### Selection of a crystal by elastic constant C44 among crystals of the CsCl type

To identify a crystal with an elastic constant C44 of 13 GPa (tolerance 2 GPa) among 13 crystals of the CsCl type, candidates were calculated sequentially with SevenNet-l3i5 in SevenNet. Values of mean nearest-neighbour distance for each candidate, from earlier calculations, are listed below.

| candidate | mean nearest-neighbour distance (Å) |
|---|---|
| ScRu | 2.7838 |
| YCu | 3.0122 |
| AlRh | 2.6030 |
| LiMg | 2.9701 |
| AlPd | 2.6641 |
| TiRu | 2.6710 |
| CoSn | 2.7324 |
| SrTl | 3.5627 |
| ScAl | 2.9275 |
| NbMo | 2.8094 |
| AlRu | 2.6026 |
| GaNi | 2.5237 |
| LuAu | 3.0600 |

Earlier results show that elastic constants C44 of crystals of the CsCl type mostly fall as their mean nearest-neighbour distances rise. The choice of candidates follows this. Starting with CoSn, the result is 39 GPa. Since the value is above the target, LuAu is chosen next for its larger mean nearest-neighbour distance of 3.0600 Å. It yields 27 GPa. The linear estimate is a mean nearest-neighbour distance of about 3.4422 Å. Among the candidates not yet calculated, SrTl is closest with 3.5627 Å. It gives 11 GPa. The crystal therefore matches the target, and no further candidates are needed.